Calculations with PET-OMat-S in UPET are used to find, among 9 crystals that contain gallium, a crystal whose volume per atom equals 24.528 Å³ to within 0.500 Å³. Only one candidate is calculated at a time.

Known values of the mean atomic mass are collected for every candidate in the table below.

| candidate | mean atomic mass (u) |
|---|---|
| Al3GaCu2 (Pmmm) | 46.3 |
| Ga4InSb5 (R3m) | 100.3 |
| Sc7GaN8 (C2/m) | 31.0 |
| Al3GaSbAs3 (R3m) | 62.1 |
| Ga2SbAs (R3m) | 84.0 |
| GaIn3SbAs3 (Pm) | 95.1 |
| Ga4Bi2AsP (Cm) | 100.3 |
| MgGa2Se2S2 (C2) | 55.1 |
| Al2Ga3InAs6 (Pm) | 69.0 |

Among crystals that contain gallium, earlier results indicate that the volume per atom is mostly larger where the mean atomic mass is higher. This trend was used in selecting candidates.

Starting with Ga2SbAs, a value of 26.915 Å³ is obtained. This result is too high, so a crystal with a lower mean atomic mass is taken next: Al2Ga3InAs6, with a mean atomic mass of 69.0 u. It gives 24.634 Å³. This crystal is thus the one sought, and no further candidates were calculated. In total, two runs were made.